Determination of the share of Si replaced by Al that yields a prescribed density of states near the Fermi level in ZrTiSi2 (P2_1/m)

The share of Si replaced by Al at which the density of states near the Fermi level of ZrTiSi2 (P2_1/m) reaches 0.368 states/eV per atom, within 0.004 states/eV per atom, is sought here by calculations with PBEsol in the unnamed code. The settings considered here are restricted to 0, 6.25, 12.5 and 25 %.

A first calculation at 12.5 % gives 0.408 states/eV per atom. Since the value is too high and the direction of change is not yet known, a second calculation is carried out at 6.25 %, yielding 0.383 states/eV per atom. A linear estimate from the last two runs places the target near 2.5 %. The closest setting available is 0 %, and it yields 0.371 states/eV per atom. This lies within the tolerance, and the search was concluded after three runs.

For reference, the runs discussed above are collected in the table below in the sequence in which they were carried out.

<table>
<tr><th>share replaced (%)</th><th>DOS within 0.4 eV of the Fermi level (states/eV per atom)</th></tr>
<tr><td>12.5</td><td>0.408</td></tr>
<tr><td>6.25</td><td>0.383</td></tr>
<tr><td>0</td><td>0.371</td></tr>
</table>